# A wanted uniaxial stress for Ga2O3 (C2/m): finding the right strain along [001] under uniaxial stress

In this example, the strain along [001] under uniaxial stress is sought at which the uniaxial stress of Ga2O3 (C2/m) reaches 3.069 GPa, within 0.300 GPa. The question is answered by calculations with PBEsol in VASP. Calculations can be run only at the following settings: -1.5, -0.75, +0.75 and +1.5 %.

The search is started at −0.75 %, where −1.588 GPa is obtained.

A value that is too low has been obtained. As more stretching needs more tensile stress, the next run is made at +1.5 %. This run yields 3.263 GPa. The required accuracy has been reached, and the search is finished with two runs.